For Cd8Ni3Ir3 (C2/m), what biaxial strain in the (010) plane gives a mean nearest-neighbour distance of 2.6839 Å within 0.0020 Å? Calculations with SevenNet-0, done in SevenNet 0.13.0, will tell us. The calculations can only be run at the following settings: 0, +0.8, +1.6 and +2.4 %.

A first run at 0 % returns 2.6664 Å. The result so far is too low. Since stretching a crystal usually moves its atoms apart, the next setting should lie on the side that corrects this, so we ran +1.6 %, which gave 2.6964 Å.

A straight line through the last two runs reaches the target at about +0.93 %. The nearest available setting is +0.8 %, which gives 2.6840 Å. This meets the target: at +0.8 %, the value is 2.6840 Å. The search took three runs.

To see the runs side by side, the table below gives each of them in the order it was carried out.

\begin{tabular}{lr}
\hline
strain (\%) & mean nearest-neighbour distance (Å) \\
\hline
0 & 2.6664 \\
1.6 & 2.6964 \\
0.8 & 2.6840 \\
\hline
\end{tabular}